The aim of this search is to find the biaxial strain in the (001) plane at which the band gap of Si2GeO6 (C2) reaches 4.600 eV, within 0.005 eV. The question is answered with revPBE+D3(BJ) calculations in CP2K. Before these calculations, the structures were relaxed with a different method, PBEsol. Runs can be carried out only at 0, +0.75, +1.5 and +2.25 %, so the answer has to be found among these settings.

Starting at +1.5 %, the calculation returns 4.564 eV.

Because the result is too low and a single run cannot reveal the direction to take, a further calculation follows at 0 %. It gives 4.617 eV.

By a linear estimate from the two most recent runs, the target lies at about +0.48 %. The calculation at the nearest available setting, +0.75 %, gives 4.590 eV.

Since the target of 4.600 eV falls between the results for 0 % and +0.75 %, and these are neighbouring settings, no setting in between is available to try. Neither result is within the tolerance, so the search stops here. The better of the two is +0.75 %, with 4.590 eV, and interpolating linearly gives about +0.47 % as the point where the target would be met.